For CaTi2PbO6 (P4/mmm), we look for the pressure that gives a lattice parameter a of 5.487 Å, accepting a deviation of 0.004 Å. The runs are done with MACE at the MACE-MPA-0 level. For this question, only the settings 0, 2, 4 and 8 GPa are open to us in the runs.

We begin with 0 GPa, which yields 5.561 Å. Known from physics: pressure usually shortens the lattice parameters. With the current value too high, the search moves to 4 GPa and obtains 5.522 Å.

A straight line through the two latest points gives about 7.6 GPa. We run the nearest available setting, 8 GPa, and get 5.487 Å. The result is within the tolerance, which completes the search. In total we made three runs.